For Cs2WCl6 (Fm-3m), which thickness of a film with (110) faces gives a mean nearest-neighbour distance of 2.6047 Å, within 0.0010 Å? We answer this with calculations in Quantum ESPRESSO 7.5, using PBEsol. Calculations can be run only at the following settings: 3.6, 7.2, 10.7 and 14.3 Å.

Starting at 14.3 Å, we obtain 2.6189 Å.

With the first setting already at the limit of the range and its result too high, every remaining candidate lies on one side. Next in line is 7.2 Å, with a result of 2.6045 Å.

That is close enough to the target to count, and the search ends here.